The task is to find, among 12 films with (010) faces, a crystal with an ionisation energy of 5.03 eV, within 0.09 eV. Candidates are calculated one after another with r2SCAN in VASP.

Values of the band gap from earlier calculations are available for all candidates and are listed below.

```
candidate        crystal structure    film  band gap (eV)
Ga3AlN4(010)                    Cm   4.7 Å          1.796
GeSnTe2(010)                    Cm  10.7 Å          0.758
Sr3P4(010)                    Fdd2  12.9 Å          1.132
YGaIn2N4(010)                   Cm   5.4 Å          0.793
GaIn2SbAs2(010)                 Cm   8.6 Å          1.201
Ga6As5P(010)                    Cm  17.9 Å          1.181
Sr3As4(010)                   Fdd2   4.4 Å          1.310
GaInTeS2(010)                 Imm2   7.5 Å          2.274
ScInN2(010)                   C2/m   8.1 Å          0.179
Ag2S(010)                     Cmcm   3.5 Å          2.716
TlBS3(010)                  P2_1/c  17.6 Å          2.136
ZnCdTe2(010)                    Cm   6.6 Å          2.000
```

For films with (010) faces, earlier results indicate that a larger band gap mostly goes with a higher ionisation energy, and the choice of candidates is guided by this. The calculation for YGaIn2N4(010), the first candidate, yields 4.56 eV. Too low. We move to a larger band gap and take GaIn2SbAs2(010), whose band gap is 1.201 eV. The result is 4.98 eV. The target is met by GaIn2SbAs2(010), which gives 4.98 eV.